**Searching among films with (0001) faces for a crystal with a prescribed work function**

In this protocol the work function of 11 films with (0001) faces is calculated one crystal after the other with PBEsol in VASP until one of them reaches 4.944 eV within 0.060 eV.

The starting point is the mean nearest-neighbour distance of the candidates, taken from earlier calculations and given in the following table.

| candidate | crystal structure | film | mean nearest-neighbour distance (Å) |
|---|---|---|---|
| Pr(0001) | hcp | 5.6 Å | 3.1062 |
| Fe3Ni2(0001) | R-3m | 4.0 Å | 2.3079 |
| LiAgAu(0001) | – | 14 Å, Li at the surface | 2.7388 |
| LiFe6Ge4(0001) | R-3m | 6.4 Å | 2.4615 |
| GaFe3(0001) | P6_3/mmc | 6.2 Å | 2.4782 |
| Pd(0001) | P6_3/mmc | 4.5 Å | 2.7333 |
| TaSiGe(0001) | P3_212 | 8.9 Å | 2.5907 |
| Li2Ag(0001) | – | 15 Å, Ag at the surface | 2.8100 |
| In2Ni2Si(0001) | – | 11 Å, Si at the surface | 2.4756 |
| CoNi3(0001) | P6_3/mmc | 4.0 Å | 2.3776 |
| Co(0001) | P6_3/mmc | 4.0 Å | 2.3569 |

For films with (0001) faces, earlier results indicate that a larger mean nearest-neighbour distance mostly comes with a smaller work function, so the next candidate is picked accordingly.

We begin with Pr(0001), and the calculation gives 3.462 eV. Because the last result is too low, we move to TaSiGe(0001), whose mean nearest-neighbour distance of 2.5907 Å is smaller. The calculation yields 4.346 eV. Since the result lies below the target, we turn to a crystal with a smaller mean nearest-neighbour distance, namely CoNi3(0001) at 2.3776 Å. It gives 5.202 eV. The straight line through the last two results hits the target near 2.4418 Å in mean nearest-neighbour distance. Of the crystals left, LiFe6Ge4(0001) is nearest, with 2.4615 Å. It comes out at 4.912 eV. The crystal therefore matches the target within the tolerance and is the one the search was looking for.